What share of Ge replaced by Zr gives SiGe3O8 (P2/m) the mean nearest-neighbour distance we are after

The question was at which share of Ge replaced by Zr the mean nearest-neighbour distance of SiGe3O8 (P2/m) reaches 1.884 Å, to within 0.006 Å. I've tried to answer it with CHGNet 0.3.0 calculations in the chgnet package. Bear in mind that the only settings available for runs are 0, 33.3, 66.7 and 100 %.

The first run, at 0 %, gave 1.853 Å. The first run used a setting at one end of the range, and its result was too low. That leaves only the settings on one side, so I tried 33.3 % next, which gave 1.882 Å. That falls within the tolerance, so no further runs were needed.